We seek the share of Ga replaced by Zn at which ZrGa2 (Cmmm) has a lattice parameter b of 13.265 Å. A deviation of 0.004 Å is accepted. The lattice parameter b is calculated with MACE-MPA-0, using MACE. Runs are possible at 0, 4.17, 6.25 and 12.5 %, and at no other setting.

The search starts at 0 %, which gives 13.316 Å. The value from the first run is too high. That run used the outermost setting, so nothing lies further in that direction. We therefore turn to 6.25 %, and obtain 13.264 Å. The target of 13.265 Å is thus met. The search required two runs. By interpolation, the setting for exactly 13.265 Å is about 6.13 %.